Calculations with PET-OMat-S in UPET are used to find out which biaxial strain in the (001) plane brings the volume per atom of Al2CoO4 (spinel) to 9.86 Å³, to within 0.01 Å³. No settings other than 0, +1.2, +2.4 and +3.6 % can be used in the calculations.

Starting at 0 %, the calculated value is 9.77 Å³. Because stretching a crystal usually gives it more volume, and the value at this point is too low, it makes sense to move to +1.2 %. This run gave 9.86 Å³. This result is close enough to the target of 9.86 Å³, and the search stops after two runs.